This section searches for the biaxial strain in the (0001) plane that brings the volume per atom of Pb6SeS5 (P-3m1) to 28.30 Å³, to within 0.06 Å³, using PBE calculations in GPAW. Runs are possible at 0, +1.5, +3 and +4.5 %, and not at any setting in between.

At 0 %, the first run yields 27.47 Å³. Here the value is too low, and stretching a crystal usually gives it more volume. This points to +1.5 % as the next setting, which yields 27.88 Å³. The last two results, joined by a straight line, reach the target at about +3.0 %. A run at +3 %, the nearest setting, gives 28.26 Å³. This is within the tolerance of the target, so the search ends after three runs.